The task is to find the biaxial strain in the (001) plane at which Pd8Mo (I4/mmm) has a mean nearest-neighbour distance of 2.649 Å, to within 0.004 Å. The calculations use HSE06 in the unnamed plane-wave code. Only the following settings are available for runs: -1.5, -0.75, 0, +0.75 and +1.5 %.

The run at 0 % comes first and gives 2.677 Å. Because stretching a crystal usually moves its atoms apart, a result that is too high points toward -0.75 %. Running at -0.75 %, we obtain 2.659 Å. A straight line through the last two runs reaches the target at about -1.17 %. The nearest available setting is -1.5 %, which gives 2.641 Å. Between -1.5 % and -0.75 %, which are adjacent settings, the result crosses the target of 2.649 Å. Neither of them is within the tolerance, however. Of the two, -1.5 % comes closest with 2.641 Å. Drawing a straight line between the two results, we would expect the target at about -1.17 %.